The question is which biaxial strain in the (10-10) plane brings the density of La2O3 (P-3m1) to 7.110 g/cm³, within 0.010 g/cm³. Calculations with LDA in the unnamed code answer it. The available settings are -2.4, -1.2, 0, +1.2 and +2.4 %. No others can be run.

First setting: 0 %. Result: 6.964 g/cm³. The value so far is too low. It is known that stretching a crystal usually lowers its density. This points to -1.2 %. The run there gave 7.038 g/cm³. Fitting a straight line to the last two points puts the target at about -2.4 %. The run at -2.4 %, the nearest option, gives 7.110 g/cm³. The value falls inside the tolerance. The search took three runs in all.